**Which thickness of a hydrogen-capped film with (10-10) faces gives Ge (P6_3/mmc) the electron affinity we want**

The question here is at which thickness of a hydrogen-capped film with (10-10) faces the electron affinity of Ge (P6_3/mmc) reaches 3.590 eV, within 0.020 eV. We answer it with PBE calculations in VASP 6.6.1. These calculations start from structures that had already been relaxed with PBEsol. Only a fixed set of settings is available for runs, namely 3.5, 6.9, 10.4 and 13.9 Å.

At 3.5 Å, the first calculation gives 3.348 eV. The first run already used the setting at one end of the range, and the result came out too low. That leaves only the settings on one side, so the next run uses 6.9 Å, which gives 3.514 eV.

Right direction, but still short of the target. We continue to 10.4 Å and get 3.580 eV. With that, the result is inside the tolerance and no further runs are needed.